The task is to find the biaxial strain in the (001) plane at which TiSiO4 (C2) has a band gap of 3.75 eV. A deviation of 0.01 eV is allowed. Each run is a calculation with PBEsol, done in VASP. Only the following settings can be computed: -1, 0, +1 and +2 %.

We start at 0 %. The result is 3.91 eV. We are too high, but one run cannot show the way. The next run is at −1 %. It gives 3.98 eV. Fit a straight line to the last two points. The target falls at about +2.3 %. So the next run is at +2 %. It gives 3.75 eV. This meets the target of 3.75 eV within the tolerance. The search took three runs.